# Matching a target ionisation energy within a set of films with (100) faces

We have 14 films with (100) faces and want the one with an ionisation energy of 5.2 eV, allowing 0.1 eV. The ionisation energy is calculated with PBE in GPAW for one candidate at a time.

The table below lists the mean nearest-neighbour distance for each candidate, taken from earlier calculations.

```
candidate,crystal structure,film,mean nearest-neighbour distance (Å)
NbCuO3(100),C2/m,7.6 Å,1.85
YTaO4(100),I-4m2,4.0 Å,1.97
MgZnTe2(100),Pmn2_1,4.5 Å,2.63
ScNbSi2(100),Pmn2_1,3.7 Å,2.53
PdSeS(100),Pca2_1,8.8 Å,2.29
SiO2(100),rutile,12.7 Å,1.76
GeSnO4(100),Cmmm,9.8 Å,1.93
In2SbAs(100),Pmn2_1,4.5 Å,2.68
Si3GeC2(100),C2,10.2 Å,1.97
Ga2BAs3(100),Imm2,3.8 Å,2.17
Ga3In2As5(100),Imm2,8.4 Å,2.52
Cd2SnF6(100),I4/mmm,4.0 Å,2.22
TiBrCl(100),P4/nmm,4.6 Å,2.57
CsRbGa2S4(100),C2,14.1 Å,2.58
```

For films with (100) faces, a larger mean nearest-neighbour distance mostly goes with a lower ionisation energy, according to earlier results. This helps us decide which candidate to try.

1. First we calculate CsRbGa2S4(100) and obtain 5.0 eV.
2. That is too low, so the next candidate should have a smaller mean nearest-neighbour distance: ScNbSi2(100), with 2.53 Å. It gives 4.1 eV.
3. Unexpectedly, ScNbSi2(100) lands further from the target than before. The mean nearest-neighbour distance alone does not decide the result. We keep searching. We need a higher result, which points to a smaller mean nearest-neighbour distance. PdSeS(100), with 2.29 Å, gives 5.2 eV.

The result is within the tolerance, and this crystal is the one the search was after.